Which of 13 crystals that contain carbon has a density of 6.73 g/cm³, within 0.20 g/cm³? I calculate the density with r2SCAN+rVV10 in the unnamed plane-wave code, one candidate at a time.

I already have the mean atomic mass for every candidate, as listed here.

| candidate | structure | mean atomic mass (u) |
|---|---|---|
| C4S3Cl4 | P-1 | 26.0 |
| Si5GeC6 | P3m1 | 23.8 |
| SiC | P3m1 | 20.0 |
| Zr4C3O | Cmmm | 52.1 |
| WSiC2 | P3m1 | 59.0 |
| Te6H2C7 | P-1 | 56.8 |
| NiC6 | P6/mmm | 18.7 |
| CuCNO | Cm | 26.4 |
| Ti2VCN2 | P3m1 | 31.1 |
| Zr2Nb2CN3 | P4mm | 52.8 |
| Ti2Se2C | I4/mmm | 53.1 |
| LaNiC2 | Amm2 | 55.4 |
| Zr3Si4Ge4C3 | R3m | 50.9 |

In earlier results for crystals that contain carbon, the density mostly rises with the mean atomic mass, so a higher mean atomic mass points to a higher density. I picked candidates on that basis. Starting with SiC, I obtain a density of 3.07 g/cm³. Since the value is below the target, I choose Zr3Si4Ge4C3, whose mean atomic mass is higher at 50.9 u. Its result is 4.95 g/cm³. That is too low, so I take a crystal with a higher mean atomic mass next: WSiC2, with 59.0 u. It gives 8.57 g/cm³. The last two results, joined by a straight line, suggest a mean atomic mass of about 54.9 u. I take LaNiC2 (55.4 u) as the nearest candidate left and get 6.68 g/cm³. This is the crystal I was looking for.